We look for the biaxial strain in the (0001) plane at which Mo2TeSeS2 (P3m1) has a maximum zone-centre phonon frequency without LO shift of 439.3 cm⁻¹. A deviation of up to 0.7 cm⁻¹ is accepted. Each run is an r2SCAN+D3(BJ) calculation with VASP. The list of possible settings is fixed: -3, -2, -1 and 0 %. Runs at other settings are not possible.

The first run, at 0 %, gives 434.8 cm⁻¹. The opening run used one end of the settings. Its value is below what we want. Only the settings on one side can help now. With -2 %, the result is 443.8 cm⁻¹.

A straight line through the last two points hits the target near -1.0 %. Running at -1 %, the closest setting, gives 439.4 cm⁻¹. That is within the tolerance of the target. The search ends here.